### Identification of a crystal with a specified formation energy among crystals that contain germanium

The aim is to identify which of 12 crystals that contain germanium has a formation energy of −2.798 eV/atom, within 0.100 eV/atom. The formation energy is calculated for one candidate at a time with SevenNet-l3i5 in SevenNet. The mean nearest-neighbour distance of each candidate is known from earlier calculations and is listed below.

| candidate | mean nearest-neighbour distance (Å) |
|---|---|
| GePb2C (Cm) | 2.48 |
| ZrHfSiGeO8 (P2) | 1.80 |
| SiGe (P3m1) | 2.42 |
| Ni4Si3Ge3 (P-6m2) | 2.37 |
| CoNiGe4 (R-3m) | 2.43 |
| GeSnO3 (Amm2) | 1.98 |
| ZrSi2Ge3 (I-4m2) | 2.44 |
| SiGe5N8 (Pm) | 1.82 |
| W2Si3Ge (Pm) | 2.63 |
| Cd4SiGe3As4P4 (P1) | 2.42 |
| PtIr3SiGe3 (Pm) | 2.48 |
| Zr4GeO10 (Immm) | 2.17 |

In earlier results for crystals that contain germanium, the mean nearest-neighbour distance and the formation energy mostly rise together: a larger mean nearest-neighbour distance goes with a higher formation energy. This trend is used in selecting the next candidate.

Starting with GePb2C, a value of 0.940 eV/atom was obtained.

To bring the value down, the search moved to a smaller mean nearest-neighbour distance: ZrHfSiGeO8, with 1.80 Å, gave −2.801 eV/atom.

The result lies within the tolerance, and the crystal is taken as the one that was looked for.